Solution: choosing among crystals of space group P3m1 by minimum direct gap

Using r2SCAN in VASP, we calculate the minimum direct gap of 12 crystals of space group P3m1 one by one until we find a minimum direct gap of 1.201 eV within 0.060 eV.

For each candidate we already have the mean atomic mass, which is shown here.

| candidate | mean atomic mass (u) |
|---|---|
| CdSnPbSe3 | 112.54 |
| Zn5HgS6 | 59.99 |
| AlGaBP3 | 33.41 |
| Al2InAsP2 | 50.94 |
| GaIn3P4 | 67.26 |
| MgCdHgSe3 | 95.70 |
| AlGa2As2P | 57.87 |
| Pb2TeSe | 155.24 |
| Zn2Cd4Se3S3 | 76.12 |
| ScInAsN | 62.18 |
| Zn4SeS3 | 54.58 |
| ZrSi2GeO8 | 29.00 |

For crystals of space group P3m1, earlier results suggest a simple rule: a higher mean atomic mass usually means a smaller minimum direct gap. We let this rule steer the search.

For MgCdHgSe3, the first crystal we calculate, the minimum direct gap is 0.646 eV. The result is below target, so Zn2Cd4Se3S3, with a lower mean atomic mass of 76.12 u, is next. It gives 1.229 eV. That makes it the crystal we set out to find.